We want to find the biaxial strain in the (0001) plane at which SnC (P6_3mc) has a minimum direct gap of 0.57 eV, give or take 0.02 eV. To find it, we run PBE in ABINIT. Runs exist for 0, +1.2, +2.4 and +3.6 %. Those are the only settings we can pick from.

So first we try 0 %. That gives 0.68 eV. So the opening run was at the edge of the range, and it gave too high a value. There is no room to go further out, which means every remaining candidate is on one side. We take +2.4 % next and get 0.39 eV. Using a straight line through the two latest runs, we'd expect the target at about +0.9 %. We run the nearest setting, +1.2 %, and get 0.56 eV. That meets the target of 0.57 eV within the tolerance. The search took three runs in total.